For Zn2SeS (P-4m2), the task is to find the share of S replaced by Te at which the band gap comes to 2.9 eV, give or take 0.1 eV. The runs were done with PBE0@PBE in GPAW. The crystal structures themselves had been relaxed beforehand with a different method, PBEsol. Since the calculations can only be done at 0, 33.3, 66.7 and 100 %, the question really comes down to which of these settings gets closest.

I started at 0 %, which gives 3.5 eV. Starting at an extreme setting has a useful consequence here: the value was too high, so every remaining candidate lies on the same side. The next run used 66.7 % and returned 2.9 eV. That is within the tolerance, so the search stops here.